I wanted to find the strain along [100] under uniaxial stress at which GaCuS2 (I-42d) has a volume per atom of 18.866 Å³, give or take 0.009 Å³, and used HSE06 in VASP 6.6.1 to get there. For this I'm restricted to runs at -0.75, 0, +0.75 and +1.5 %.

First I tried 0 %. That gives 18.892 Å³.

The current value is too high. I went to -0.75 % because stretching a crystal usually gives it more volume, and that run returned 18.867 Å³.

Since this is within the tolerance, I ended the search here.